This section searches 9 crystals of space group C2 for a longitudinal speed of sound of 4.36 km/s within 0.09 km/s. Each candidate is calculated in turn with PET-MAD-S 1.6 in UPET 0.3.1.

The following table shows the volume per atom of each candidate, taken from earlier calculations.

\begin{tabular}{lr}
\hline
candidate & volume per atom (Å³) \\
\hline
Hf3WSi2 & 17.23 \\
Ta3NbP4 & 15.78 \\
In2AsP & 27.04 \\
Mg10TlCd & 22.41 \\
Cd2Pb2Sb3P & 33.78 \\
TiWBi2O8 & 12.85 \\
Si5C7 & 9.66 \\
Ge3SnF8 & 16.69 \\
In2Ag2SeS3 & 25.35 \\
\hline
\end{tabular}

For crystals of space group C2, earlier results link a larger volume per atom to a mostly lower longitudinal speed of sound, and the search relies on this link.

We begin with TiWBi2O8, which gives 4.56 km/s.

The result is too high. A larger volume per atom points to Ta3NbP4, with 15.78 Å³, and the calculation gives 5.48 km/s.

For Ta3NbP4, the result departs from the target despite the rule of thumb. The volume per atom alone does not determine the outcome. Since the result is too high, the next candidate has a larger volume per atom. We choose Hf3WSi2 (17.23 Å³) and obtain 4.80 km/s.

The value exceeds the target, so we move to Mg10TlCd, whose volume per atom of 22.41 Å³ is larger. It gives 4.31 km/s.

This crystal meets the target of 4.36 km/s, and the search stops.